The goal is a Debye temperature of 390 K, within 10 K, and the candidates are 14 crystals of space group P-6. Calculations with PET-OMat-S in UPET are done for one candidate at a time. For each candidate, the volume per atom has been calculated before. These values are collected in the table below.

```json
[
  {"candidate": "Ba3Sr3Zn2N6", "volume per atom (Å³)": 21.355},
  {"candidate": "Ca3Ag3SbP2", "volume per atom (Å³)": 21.957},
  {"candidate": "Sr6AlGaN6", "volume per atom (Å³)": 19.583},
  {"candidate": "V3Al3N8", "volume per atom (Å³)": 12.611},
  {"candidate": "Hf3Co3Si2Ge", "volume per atom (Å³)": 14.706},
  {"candidate": "TaNbC2", "volume per atom (Å³)": 12.326},
  {"candidate": "Hf3Ru3BiAsP", "volume per atom (Å³)": 17.355},
  {"candidate": "TaNbN2", "volume per atom (Å³)": 11.690},
  {"candidate": "Hf3Co3SiGe2", "volume per atom (Å³)": 14.975},
  {"candidate": "Co6SiGe2", "volume per atom (Å³)": 11.503},
  {"candidate": "ZrWN2", "volume per atom (Å³)": 11.892},
  {"candidate": "Ti3Co3SiGe2", "volume per atom (Å³)": 13.521},
  {"candidate": "ZrHf2W3N6", "volume per atom (Å³)": 11.834},
  {"candidate": "TaWCN", "volume per atom (Å³)": 11.467}
]
```

For crystals of space group P-6, earlier results indicate that the Debye temperature is mostly lower where the volume per atom is larger. The choice of candidates follows this trend.

1. The first candidate is Hf3Co3SiGe2, and its Debye temperature comes out at 362 K.
2. The result is below the target. We therefore move to a crystal with a smaller volume per atom, namely Ti3Co3SiGe2 (13.521 Å³), which gives 482 K.
3. A linear estimate puts the target at a volume per atom of about 14.636 Å³. Of the remaining crystals, Hf3Co3Si2Ge comes closest with 14.706 Å³, and its calculation gives 389 K.

With this result, the search for a crystal near 390 K is complete.